**Adjustment of strain along [001] under uniaxial stress for a prescribed volume per atom of ZrO2 (I4_1/amd)**

The strain along [001] under uniaxial stress at which the volume per atom of ZrO2 (I4_1/amd) comes to 14.663 Å³, within 0.005 Å³, is sought. Calculations were performed with PBE in SIESTA. No settings other than -1, -0.5, 0, +0.5 and +1 % were considered in the calculations.

The value obtained in the first run, at −1 %, is 14.605 Å³. The next run used −0.5 %, which gave 14.632 Å³. This setting was chosen on the side indicated by physics, since stretching a crystal usually gives it more volume and the preceding value was too low. The target is estimated at about +0.07 % by a straight line through the two latest runs. The nearest setting that can be used is 0 %, and it gives 14.661 Å³. The deviation from the target is within the tolerance. The search was therefore closed.